### Identifying a crystal with a target ionisation energy among films that contain fluorine

Which of 8 films that contain fluorine has an ionisation energy of 8.66 eV, within 0.20 eV? We calculated the ionisation energy with r2SCAN in the unnamed plane-wave code, one candidate at a time. Values of the band gap from earlier calculations are collected for all candidates in the following table.

\begin{tabular}{lrrr}
\hline
candidate & crystal structure & film & band gap (eV) \\
\hline
Rb3B3H8F4(001) & – & 10 Å, F at the surface & 5.973 \\
Cs2TlMoF6(110) & Fm-3m & 13.5 Å & 1.746 \\
Sr10Br2N5F3(001) & – & 13 Å, Br at the surface & 1.367 \\
CaClF(11-20) & P6\_3/mmc & 3.9 Å & 6.164 \\
BaCdPF(100) & P4/nmm & 6.6 Å & 1.056 \\
RbSrCO3F(11-20) & P-6m2 & 13.2 Å & 4.290 \\
CdF2(111) & fluorite & 12.7 Å & 3.946 \\
CaF2(010) & Pnma & 5.3 Å & 7.685 \\
\hline
\end{tabular}

Among films that contain fluorine, a larger band gap has mostly been found together with a higher ionisation energy in earlier results, and the selection of candidates was guided accordingly.

1. The search started with Sr10Br2N5F3(001), whose ionisation energy comes out as 3.91 eV.
2. Since the result is too low, CaClF(11-20), whose band gap is larger at 6.164 eV, was calculated next, giving 8.39 eV.
3. With the value below the target, the search moved to CaF2(010), a crystal with a larger band gap (7.685 eV), which gives 8.71 eV.

This agrees with the target of 8.66 eV within the tolerance, so this crystal is the one sought, identified after three runs.